Out of 14 crystals that contain indium, which one has a band gap of 2.533 eV (within 0.060 eV)? To find out, we calculated the band gap for the candidates one after the other, using PBE+D3(BJ) in CP2K 2026.2. We did not relax the structures in this step. They had already been relaxed with PBEsol. To guide the search, the table shows the known mean atomic mass of each candidate.

```json
[
  {"candidate": "Ga3In3As5P", "structure": "Cm", "mean atomic mass (u)": 80},
  {"candidate": "Al5InAs3P3", "structure": "P1", "mean atomic mass (u)": 47},
  {"candidate": "La3In4Ge", "structure": "I4/mcm", "mean atomic mass (u)": 119},
  {"candidate": "Ga3InSb4", "structure": "P3m1", "mean atomic mass (u)": 101},
  {"candidate": "GaInN2", "structure": "P3m1", "mean atomic mass (u)": 53},
  {"candidate": "Ga2InN3", "structure": "Cmc2_1", "mean atomic mass (u)": 49},
  {"candidate": "InCuPCl", "structure": "I2_12_12_1", "mean atomic mass (u)": 61},
  {"candidate": "Ga2InP3", "structure": "R3", "mean atomic mass (u)": 58},
  {"candidate": "Al6GaInN8", "structure": "Pm", "mean atomic mass (u)": 29},
  {"candidate": "In7AsP6", "structure": "R3m", "mean atomic mass (u)": 76},
  {"candidate": "LiInAg2", "structure": "Heusler", "mean atomic mass (u)": 84},
  {"candidate": "GaIn2Bi3", "structure": "C222", "mean atomic mass (u)": 154},
  {"candidate": "GaInAsP", "structure": "Pmm2", "mean atomic mass (u)": 73},
  {"candidate": "LiInPI", "structure": "R3m", "mean atomic mass (u)": 70}
]
```

Our choice was guided by earlier results for crystals that contain indium, where those with a higher mean atomic mass mostly have a smaller band gap.

For Ga2InN3, our first candidate, we get a band gap of 1.046 eV. This is too low, so next we tried a crystal with a lower mean atomic mass: Al6GaInN8, whose mean atomic mass is 29 u. It gives 2.570 eV. So the answer is Al6GaInN8, with a value of 2.570 eV. Getting there took two runs.